The question to be answered is at which pressure the lattice parameter c of VGaO4 (Cmmm) reaches 2.8500 Å, within 0.0020 Å. It is answered by calculations with PBEsol in VASP. The settings at which a calculation may be performed are restricted to 0, 5, 10 and 15 GPa.

The search is begun at 0 GPa, where 2.8542 Å is found.

The next setting is fixed by the observation that pressure usually shortens the lattice parameters. As the present value is too high, the run is made at 5 GPa. It gives 2.8429 Å.

The target of 2.8500 Å cannot be met with the available settings. It falls between the results for the adjacent settings 0 GPa and 5 GPa, neither of which is close enough. The setting 0 GPa is the nearest, with 2.8542 Å. By straight-line interpolation, the target would be reached at about 1.9 GPa.